### Finding the pressure that gives AlBN2 (Amm2) a chosen lattice parameter c

The target is a lattice parameter c of 4.977 Å for AlBN2 (Amm2), within 0.001 Å. The setting to vary is the pressure. Each run uses rev-vdW-DF2 in Quantum ESPRESSO. The available settings are 0, 1, 2 and 4 GPa. No others can be used.

At 0 GPa, the first run yields 4.999 Å. The value so far is too high. We know that pressure usually shortens the lattice parameters. The next setting is therefore 2 GPa. It gives 4.987 Å. The linear estimate from the last two runs is about 3.7 GPa. We run the nearest setting, 4 GPa. The result is 4.977 Å. The result is close enough to 4.977 Å. No further run is needed.

The next table gives each run from this solution in sequence.

```
pressure (GPa)	c (Å)
0	4.999
2	4.987
4	4.977
```